Finding the pressure that gives NaSbF6 (Fm-3m) the volume per atom I want

To find the pressure at which NaSbF6 (Fm-3m) has a volume per atom of 18.74 Å³ (within 0.10 Å³), I ran a series of PBEsol calculations with Quantum ESPRESSO. Only 0, 1.5, 3 and 6 GPa are available as settings for the runs.

The search begins at 1.5 GPa, which gives 17.68 Å³. At this point the result is too low. We know that pressure lowers the volume per atom, so the search moves to 0 GPa, and that run gives 18.70 Å³. The run at 0 GPa gives 18.70 Å³, which satisfies the target, and the search ends after two runs.